## How the pressure is chosen to give YGaIn2N4 (Pm) a wanted volume per atom

For YGaIn2N4 (Pm), a volume per atom of 14.63 Å³ is wanted, with a tolerance of 0.03 Å³. The pressure is changed from run to run, and the volume per atom is calculated each time with PBEsol in Quantum ESPRESSO. Calculations can be run only at the following settings: 0, 1.5, 3 and 6 GPa.

First, the calculation is run at 0 GPa, giving 14.89 Å³. A value that is too high has been obtained. As pressure lowers the volume per atom, the next run is made at 3 GPa. This run yields 14.58 Å³. The target lies between the results at 0 GPa and 3 GPa, so the next run is made at 1.5 GPa, between the two. It gives 14.73 Å³. For the target of 14.63 Å³, the two neighbouring settings 1.5 GPa and 3 GPa bracket the value, but each misses it by more than the tolerance. The closest result is therefore taken: 14.58 Å³, obtained with 3 GPa. A linear estimate places the target at about 2.5 GPa.